Screening crystals of space group I4_1/a for a target band gap

Which of these 10 crystals of space group I4_1/a has a band gap of 3.952 eV, within 0.060 eV? I calculated the band gap one candidate at a time with PBE in SIESTA 5.4.2. The table lists the mean nearest-neighbour distance of each candidate, known from previous calculations.

```
candidate,mean nearest-neighbour distance (Å)
TaAlO4,1.840
KTcO4,1.920
SrWO4,1.939
BaWO4,1.969
LaNbO4,1.990
SrMoO4,1.930
YNbO4,1.967
BiAsO4,1.873
NbAlO4,1.838
CaWO4,1.918
```

Among crystals of space group I4_1/a, a larger mean nearest-neighbour distance has mostly gone with a larger band gap in earlier results, so the search uses that as a guide.

1. Starting with BiAsO4, the calculated band gap is 2.461 eV.
2. Too low. Going to a larger mean nearest-neighbour distance, I picked BaWO4 (1.969 Å), which gives 4.583 eV.
3. A straight line through the last two results puts the target at a mean nearest-neighbour distance of about 1.940 Å. Among the remaining candidates, SrWO4 comes nearest, at 1.939 Å. It gives 4.285 eV.
4. A linear estimate from the two most recent results suggests a mean nearest-neighbour distance of approximately 1.905 Å. The nearest remaining candidate is CaWO4, with 1.918 Å, which yields 3.964 eV.

That is the one. Finished after four runs.